To find which of 11 films that contain gallium has an ionisation energy of 4.569 eV within 0.100 eV, we run LDA calculations in GPAW, one candidate at a time. The crystal structures had been relaxed beforehand with PBEsol. The table below summarizes what earlier calculations give for the band gap of each candidate.

\begin{tabular}{lrrr}
\hline
candidate & crystal structure & film & band gap (eV) \\
\hline
LiGaO2(001) & P4\_12\_12 & 6.4 Å & 2.63 \\
Ga3InO6(100) & – & 12 Å, In at the surface & 2.10 \\
GaN(11-20) & R-3m & 9.4 Å & 0.54 \\
Ga2AsP(11-20) & R3m & 5.9 Å & 0.21 \\
Ga2In2SbAsN2(11-20) & – & 7 Å, Sb at the surface & 0.17 \\
ZnGa2S3O(101) & – & 9 Å, O at the surface & 2.23 \\
AlGaInSb3(11-20) & P3m1 & 8.9 Å & 0.69 \\
GaAgTe2(110) & I-42d & 6.7 Å & 0.78 \\
AlGaInP3(11-20) & P3m1 & 7.9 Å & 1.25 \\
GaAgSe2(110) & I-42d & 6.3 Å & 1.35 \\
GaInO3(100) & C2/m & 6.4 Å & 1.91 \\
\hline
\end{tabular}

For films that contain gallium, a larger band gap has mostly gone along with a higher ionisation energy in earlier results. That trend guides which candidate to try.

Starting with GaInO3(100), the calculation gives 7.134 eV. Too high, so a smaller band gap is called for. The next choice is Ga2In2SbAsN2(11-20), at 0.17 eV, and it yields 4.611 eV. This crystal fits the target of 4.569 eV, which ends the search.